Goal: a formation energy of −2.158 eV/atom, to within 0.090 eV/atom. The candidates are 10 crystals that contain scandium. optPBE-vdW calculations in VASP are run for one at a time. Earlier calculations give the mean nearest-neighbour distance of each candidate. The table lists them.

<table>
<tr><th>candidate</th><th>structure</th><th>mean nearest-neighbour distance (Å)</th></tr>
<tr><td>LaScAu2O4</td><td>C2/m</td><td>2.09</td></tr>
<tr><td>ScZr3S4</td><td>Pm-3m</td><td>2.63</td></tr>
<tr><td>Sc3AgAs2Te2</td><td>P-4m2</td><td>2.71</td></tr>
<tr><td>Sr2ScBiO6</td><td>R-3</td><td>2.20</td></tr>
<tr><td>ScGe2SbTe5</td><td>P3m1</td><td>2.96</td></tr>
<tr><td>ScIn2Cu3O6</td><td>C2/m</td><td>1.94</td></tr>
<tr><td>ScInGe2Te5</td><td>P3m1</td><td>2.95</td></tr>
<tr><td>Y3ScS4</td><td>Pm-3m</td><td>2.74</td></tr>
<tr><td>Ba2ScBiO6</td><td>R-3</td><td>2.26</td></tr>
<tr><td>Sc2InCu3O6</td><td>C2/m</td><td>1.93</td></tr>
</table>

For crystals that contain scandium, earlier results help. When the mean nearest-neighbour distance is larger, the formation energy is mostly higher as well. The choice follows this trend.

The search begins with ScIn2Cu3O6. It gives −1.711 eV/atom. The value is above the target. Next is Sc2InCu3O6, with a smaller mean nearest-neighbour distance of 1.93 Å. It gives −2.142 eV/atom. It meets the tolerance. This crystal is the answer, found after two runs.